Using PBE in ABINIT 10.8.3, I looked for the strain along [001] under uniaxial stress at which the minimum direct gap of ScInN2 (P-4m2) equals 1.87 eV to within 0.01 eV. The settings available to me were limited to -1.2, 0, +1.2 and +2.4 %.

I began with +1.2 %, which gives 1.81 eV. Too low, but a single run does not show which way the value moves. A second run at +2.4 % gives 1.78 eV. A straight line through the last two runs reaches the target at about -1.2 %. The nearest setting available is -1.2 %, and it gives 1.87 eV. This falls within the tolerance, and I stopped there.